The mean nearest-neighbour distance of ScInN2 (P2/m) should come to 2.205 Å, within 0.008 Å. Calculations in ABINIT with PBEsol show at which share of In replaced by Ga this happens. Runs are possible only at 0, 33.3, 66.7 and 100 %.

The first try uses 66.7 % and yields 2.189 Å.

The result falls short of the target. With one run the direction is unknown, so the next run uses 0 %, which gives 2.255 Å.

With the target between the values at 0 % and 66.7 %, the next setting is 33.3 %, between the two. It yields 2.230 Å.

The search ends without a match. The target of 2.205 Å lies between the results for 33.3 % and 66.7 %, two neighbouring settings, yet both miss by more than the tolerance. 66.7 % comes closest and gives 2.189 Å. Linear interpolation puts the target at about 54 %.